## A density to order: choosing from crystals of three elements

Using r2SCAN-L in VASP 6.6.1, I searched 11 crystals of three elements for a density of 4.8 g/cm³, within 0.3 g/cm³, one calculation at a time. The mean atomic mass is already known for all candidates, as listed here:

| candidate | mean atomic mass (u) |
|---|---|
| TiSi3O8 (Cmmm) | 21.68 |
| CsScSe2 (R-3m) | 83.95 |
| In4PN3 (P3m1) | 66.53 |
| ZnBeS2 (I-42d) | 34.63 |
| GeSnP2 (I-42d) | 63.32 |
| ZrGaAu (half-Heusler) | 119.31 |
| Y3Mg2Al (P-3m1) | 57.05 |
| Co6PdRu (Pmm2) | 70.14 |
| ZrHf2N2 (R3m) | 95.24 |
| Cu3AgPt2 (P3m1) | 114.78 |
| Ti2TaGe6 (C222) | 79.16 |

For crystals of three elements, earlier results show a clear tendency: a higher mean atomic mass mostly comes with a higher density. I let this guide the choice. The search opens with In4PN3, whose density turns out to be 6.1 g/cm³. That is too high, so next comes a crystal with a lower mean atomic mass: Y3Mg2Al, with 57.05 u. It gives 3.7 g/cm³. Drawing a straight line through the last two results, I expect the target near a mean atomic mass of 61.39 u. The closest candidate left is GeSnP2, at 63.32 u, which gives 4.6 g/cm³. That meets the target of 4.8 g/cm³, so this crystal is the one.